The question here is at which pressure the density of Lu (hcp) reaches 10.075 g/cm³, within 0.020 g/cm³. I answer it with calculations using PBE in GPAW 26.7.0. Runs are possible only at the following settings: 0, 0.5, 1 and 1.5 GPa.

At 1.5 GPa the result is 10.288 g/cm³. So far the result is too high. It is known that pressure raises the density. That points to 1 GPa as the next setting, and it gives 10.187 g/cm³. A linear estimate from the last two points puts the target near 0.45 GPa. I run at 0.5 GPa, the closest setting, and get 10.084 g/cm³. The result is within the tolerance, so no further runs are needed. The search took three runs in total.